### Finding the shear strain between [1-100] and [11-20] at which Al5GaN6 (P3m1) attains a chosen band gap

I sought the shear strain between [1-100] and [11-20] at which the band gap of Al5GaN6 (P3m1) reaches 4.83 eV within 0.01 eV, using HSE06@PBE calculations in GPAW. The structures used here had been relaxed with PBEsol in advance. Calculations can be carried out only at the following settings: 0, +1.5, +3 and +4.5 %.

I began at +4.5 % and obtained 4.64 eV. My first run, at an end of the range of settings, fell short of the target. With every remaining setting on one side of it, I continued with +3 % and obtained 4.71 eV. The last two runs, joined by a straight line, point to about +0.4 %. At 0 %, the closest available setting, I obtained 4.83 eV. I consider the search complete at 0 %, where I obtain 4.83 eV. In all, it required three runs.